At what strain along [0001] under uniaxial stress is the minimum direct gap of Ga3InO6 (R3) equal to 2.36 eV, within 0.01 eV? PBEsol calculations in Quantum ESPRESSO 7.5 give the answer. Runs are possible only at the following settings: -2.25, -1.5, -0.75 and 0 %.

Starting at 0 % gives 2.27 eV.

Starting at the extreme setting left a value that is too low. Every remaining setting lies on one side. The next run uses -1.5 % and gives 2.33 eV.

The last two results, joined by a straight line, hit the target at about -2.25 %. A run at -2.25 %, the nearest setting, gives 2.36 eV.

The result lies within the tolerance, so no further run is needed.